There are 13 crystals that contain magnesium to choose from. We look for one with a band gap of 5.886 eV, within 0.070 eV. The band gap is calculated with PBE0 in the unnamed plane-wave code, one candidate at a time. The crystal structures were relaxed beforehand with PBE.

Each candidate comes with a known mean atomic mass. Here are the values.

```
candidate  structure  mean atomic mass (u)
Mg3ZnO4       P4/mmm                    25
Mg3ZnO4         Cmmm                    25
MgZnO2            Cm                    30
Mg3ZnO4         R-3m                    25
MgAlInO4         R3m                    33
MgZn4S5          R3m                    45
MgZnO2        Pmc2_1                    30
Mg2SiSnO6         R3                    29
MgZnO2        Pmn2_1                    30
Mg2TiSiO6         R3                    22
MgS2            R-3m                    29
Mg2TiO4       spinel                    23
Mg2SnO4       spinel                    33
```

We know something about crystals that contain magnesium from earlier results. When their mean atomic mass rises, their band gap mostly falls. So a candidate with a higher mean atomic mass likely has a smaller band gap.

We start with Mg2SnO4. The result is 4.252 eV. This is too low. So we pick a crystal with a lower mean atomic mass: Mg3ZnO4 (P4/mmm), with 25 u. It gives 5.002 eV. The result is below the target. The next candidate should have a lower mean atomic mass. We take Mg2TiSiO6, whose mean atomic mass is 22 u. It gives 5.901 eV. The tolerance is met. We have found the crystal we were looking for.